At which share of Bi replaced by Sb does the lattice parameter b of Li3Bi (I4/mmm) reach 4.628 Å, within 0.006 Å? I answer this with PBEsol calculations in the unnamed plane-wave code. I can run calculations only at the following settings: 0, 33.3, 66.7 and 100 %.

I start at 100 % and obtain 4.593 Å. My first run used the setting at one end of the range, and its result came out too low. That leaves only settings on one side, so I ran 33.3 % next, which gives 4.673 Å.

A linear estimate from the two latest runs gives about 71 %. The closest setting I can use is 66.7 %. It gives 4.632 Å. This meets the target within the tolerance, which ends the search after three runs.